## Setting the biaxial strain in the (001) plane so that TiNbO4 (Cmmm) has the required mean nearest-neighbour distance

The mean nearest-neighbour distance of TiNbO4 (Cmmm) is to be brought to 1.9805 Å, within 0.0010 Å, by choosing the biaxial strain in the (001) plane. Each run is a PBEsol calculation in the unnamed plane-wave code. Calculations can only be run at the following settings: 0, +1, +2 and +3 %.

Starting at +2 %, the calculation gives 1.9982 Å. At present the value is too high. It is known that stretching a crystal usually moves its atoms apart, so the search moves to +1 %. This gives 1.9890 Å. A straight line through the two latest results meets the target near +0.1 %, so the next run is at 0 %: 1.9805 Å. That lies within the tolerance, and the search is complete after three runs.